Finding a target surface energy among films with (11-20) faces

The task is to find, among 12 films with (11-20) faces, one with a surface energy of 2.13 J/m², to within 0.09 J/m². Each candidate is calculated separately with PET-MAD-S 1.6 in UPET 0.3.1.

The following table collects the mean nearest-neighbour distance of the candidates from earlier calculations.

```
candidate        crystal structure    film  mean nearest-neighbour distance (Å)
Al5As4P(11-20)                 R3m   8.0 Å                               2.4015
Cd2TeS(11-20)                  R3m   6.5 Å                               2.5708
TaVC2(11-20)                  R-3m   9.2 Å                               2.0533
CoPdO2(11-20)                 R-3m   4.2 Å                               1.8701
HfTa(11-20)                   R-3m  10.6 Å                               2.8952
PdSe(11-20)              NiAs type   3.8 Å                               2.5008
BaCd2TeC(11-20)               P3m1   4.4 Å                               2.4683
Zr2AlC(11-20)             P6_3/mmc   4.9 Å                               2.3386
NbInSi2(11-20)                 R3m   5.2 Å                               2.4960
Ga2SbAs(11-20)                 R3m   6.4 Å                               2.4923
ZnCdTe2(11-20)                P3m1   8.8 Å                               2.6541
Y2ScInN4(11-20)                R3m   5.0 Å                               2.1708
```

To choose among the candidates, we use what earlier results for films with (11-20) faces show: a larger mean nearest-neighbour distance mostly comes with a lower surface energy.

For NbInSi2(11-20), the first candidate, the calculated surface energy is 1.01 J/m². Because this is too low, we try Y2ScInN4(11-20), which has a smaller mean nearest-neighbour distance (2.1708 Å), and obtain 2.51 J/m². Joining the last two results by a straight line, the target falls at a mean nearest-neighbour distance of roughly 2.2532 Å. Among those left, Zr2AlC(11-20) with 2.3386 Å is nearest, and its result is 2.18 J/m². This crystal meets the target of 2.13 J/m², and the search stops after three runs.